**Selecting from crystals of three elements by effective electron mass**

The effective electron mass should be 0.46 mₑ, within 0.04 mₑ. Candidates: 15 crystals of three elements, calculated in turn with LAK in VASP. From earlier calculations, the minimum direct gap of each candidate is known:

| candidate | structure | minimum direct gap (eV) |
|---|---|---|
| BaMg2Sb2 | P-3m1 | 1.98 |
| AlGa3Sb4 | Cm | 0.37 |
| MgZr2O5 | Cmcm | 5.05 |
| Al6P5N | P31m | 2.54 |
| YScO3 | P3m1 | 4.56 |
| ScGaO3 | R3m | 2.68 |
| CsMgBr3 | P6_3/mmc | 5.09 |
| ZrHfO4 | R-3m | 4.18 |
| TaRuBi | half-Heusler | 0.97 |
| SrSnO3 | cubic perovskite | 3.26 |
| KHCl2 | I4/mcm | 6.35 |
| LiAlS2 | R3m | 2.43 |
| LuYF6 | P2/m | 7.89 |
| LuGaO3 | P6_3/mmc | 3.44 |
| K2CdH4 | I4/mmm | 3.49 |

In earlier results for crystals of three elements, minimum direct gap and effective electron mass mostly rise together: a larger minimum direct gap goes with a larger effective electron mass. The next candidate is chosen on that basis. LiAlS2 is calculated first and gives 0.31 mₑ. Below target. Next is LuGaO3, with a larger minimum direct gap of 3.44 eV: 0.34 mₑ. From the last two results on a straight line, the target lies at about 7.48 eV in minimum direct gap. The run on LuYF6 (7.89 eV) gives 0.54 mₑ. Linear estimate: target near minimum direct gap 6.11 eV. KHCl2, at 6.35 eV, is closest among those left and gives 0.43 mₑ. The result is close enough to 0.46 mₑ, and the search ends with this crystal.